## On the strain along [100] under uniaxial stress required for a given minimum direct gap of Cd3TeSe2 (Cmc2_1)

The question considered here is which strain along [100] under uniaxial stress gives Cd3TeSe2 (Cmc2_1) a minimum direct gap of 1.43 eV, to within 0.01 eV. It is answered with HSE06@PBE calculations carried out in GPAW. The crystal structures had been relaxed beforehand with PBEsol. The set of settings at which calculations were possible is limited to -3.6, -2.4, -1.2 and 0 %.

A first run is made at 0 %, giving 1.46 eV. A value that is too high at an extreme setting leaves only one direction open. Accordingly, −2.4 % was examined next, and it gave 1.38 eV.

The last two results, joined by a straight line, indicate a setting of about −0.9 %. The next run uses the closest available value, −1.2 %, and gives 1.43 eV. The result is therefore within the tolerance, and the search concludes.

A summary of all runs, in the sequence in which they were made, is provided below.

```
strain (%),minimum direct gap (eV)
0,1.46
-2.4,1.38
-1.2,1.43
```